The aim of this numerical experiment is to find, among 12 point defects in crystals that contain silicon, one whose maximum gap near the Fermi level is 1.235 eV within 0.090 eV. The maximum gap near the Fermi level is calculated with PBEsol in GPAW 26.7.0, one candidate at a time.

The following table lists the change in volume per atom of each candidate, as known from earlier calculations.

```
candidate  crystal structure                      defect  change in volume (%)
Si5Ge3                   R3m   B-doped, cell of 32 atoms                 −2.86
SiPbC2                 P-4m2  Sb-doped, cell of 32 atoms                 −0.56
Zr3Si3N8                  R3   C-doped, cell of 28 atoms                 −0.12
SiO2                  P3_221                     5.56% F                  5.49
SiSn             zinc blende   B-doped, cell of 32 atoms                 −4.77
Si3Ge3N8                 P-6                     6.25% O                  1.67
Si2GeN4               P2_1/m   O-doped, cell of 28 atoms                  2.02
SiGe5                 C222_1   B-doped, cell of 24 atoms                 −3.58
Si7Ge                  I-42m  Sb-doped, cell of 32 atoms                  1.40
SiGe2                   C2/m                    12.5% Al                  0.95
CdSiP2                 I-42d                      10% Zn                 −1.05
SiGe                    P3m1  As-doped, cell of 36 atoms                  0.10
```

Since earlier results for point defects in crystals that contain silicon show a larger maximum gap near the Fermi level mostly accompanying a larger change in volume per atom, this relation serves as a guide in the search.

The search starts with B-doped Si5Ge3, whose maximum gap near the Fermi level is calculated to be 0.238 eV.

To raise the value toward the target, a crystal with a larger change in volume per atom is chosen next: C-doped Zr3Si3N8, at −0.12 %, which gives 1.307 eV.

Since the value falls inside the tolerance, the search ends here with this crystal as the one sought.